## How we set the volume per atom of Mg5ZnO6 (Cmmm) by changing the pressure

The question was at which pressure the volume per atom of Mg5ZnO6 (Cmmm) would reach 9.605 Å³, within 0.020 Å³, and we answered it with optB88-vdW calculations in CP2K 2026.2. Only the settings 0, 2.5, 5 and 7.5 GPa are admissible for the calculations.

The first run, at 0 GPa, gave 9.768 Å³.

Since pressure lowers the volume per atom, and our value was too high, we went to 2.5 GPa next. It came out at 9.617 Å³. This was close enough to 9.605 Å³, so no further runs were needed.